Among 10 crystals of space group R3m, the aim is to find one with a volume per atom of 13.946 Å³, within 0.800 Å³, by calculating the volume per atom with PET-OMat-S in UPET for one candidate after another.

Each candidate's mean atomic mass is known beforehand and appears in the table below.

```
candidate     mean atomic mass (u)
AgSnTeSe                    108.29
Y2ScAlN4                     38.22
Ge2SiN4                      32.77
Al4Ga3As2P5                  44.42
Tl3AsSe3                    132.14
CdCuS2                       60.02
Mg2Hg6Te6SeS                133.05
Ti2Al3Co3                    44.18
MgHgSe2                      95.71
Ti2Si3C5                     24.00
```

Since earlier results for crystals of space group R3m show a higher mean atomic mass mostly going with a larger volume per atom, the candidates are chosen accordingly.

1. Calculated first, CdCuS2 gives 21.507 Å³.
2. That is too high, so a crystal with a lower mean atomic mass comes next: Ge2SiN4, whose mean atomic mass is 32.77 u. It gives 9.601 Å³.
3. On a straight line through the two latest results, the target lies near a mean atomic mass of 42.71 u. Among the remaining candidates, Ti2Al3Co3 (44.18 u) is closest and yields 14.339 Å³.

Since this is within the tolerance of the target value, this crystal is the one that was looked for, found after three runs.